## Matching a prescribed density within crystals of space group P3m1

Calculations with r2SCAN in VASP 6.6.1, carried out for one candidate at a time, are used to find which of 8 crystals of space group P3m1 has a density of 7.681 g/cm³ within 0.200 g/cm³. The following table gives the known mean atomic mass of every candidate.

\begin{tabular}{lr}
\hline
candidate & mean atomic mass (u) \\
\hline
Mg4TiSiO8 & 21.5 \\
GaIn2N3 & 56.9 \\
Ta5Ge3PbC3 & 113.8 \\
GaAgTe2 & 108.2 \\
Nb3Al3C4 & 40.8 \\
In3Cu & 102.0 \\
AlTlAsP & 84.3 \\
InAu3Pd & 162.4 \\
\hline
\end{tabular}

The choice of candidates rests on a trend seen in earlier results for crystals of space group P3m1, where a higher mean atomic mass mostly comes with a higher density. The search begins with GaIn2N3, whose density comes out as 6.638 g/cm³. As the result falls short of the target, the next candidate has a higher mean atomic mass. This is AlTlAsP, at 84.3 u, which gives 5.606 g/cm³. With AlTlAsP, the result moves away from the target, which shows that the mean atomic mass is not all that counts. The search is continued. A result below the target calls for a crystal with a higher mean atomic mass. The next candidate, Ta5Ge3PbC3 (113.8 u), gives 10.339 g/cm³. The last two results, taken on a straight line, point to a mean atomic mass of about 97.2 u. The closest remaining crystal, In3Cu with 102.0 u, gives 7.602 g/cm³. This crystal thus meets the target of 7.681 g/cm³ within the tolerance and ends the search after four runs.